Question: at which share of As replaced by Sb does the volume per atom of Mg3As2 (Pn-3m) reach 25.868 Å³, within 0.300 Å³? Answered with SCAN calculations in VASP. The available settings are 0, 25, 50, 75 and 100 %, and no runs can be made at other values.

Starting at 25 %, the result is 24.438 Å³. Too low. One run does not show which way to go, so a second run is made at 0 %: 23.186 Å³. Drawing a straight line through the last two results gives about 54 %. 50 % is the nearest setting and yields 25.813 Å³. This meets the target within the tolerance, and no further runs are needed.